Which strain along [010] under uniaxial stress brings the minimum direct gap of ZrHfSiO6 (P2) to 4.593 eV, within 0.009 eV, can be answered with LDA calculations in SIESTA, and that is what was done here. These calculations start from structures that had already been relaxed with PBEsol. Keep in mind that the available settings are limited to 0, +1.5, +3 and +4.5 %.

The search begins at 0 %, which gives 4.781 eV. The first run used the setting at the very end of the range, and its result was too high, so the search continued with the settings on the only side left, beginning with +3 %. It gave 4.681 eV. Following a linear estimate based on the last two runs, the target lies near +5.6 %. The nearest available choice, +4.5 %, gives 4.598 eV. The result is within the tolerance, which ends the search after three runs.

Putting the runs together in the order they were made gives the following table.

```
strain (%),minimum direct gap (eV)
0,4.781
3,4.681
4.5,4.598
```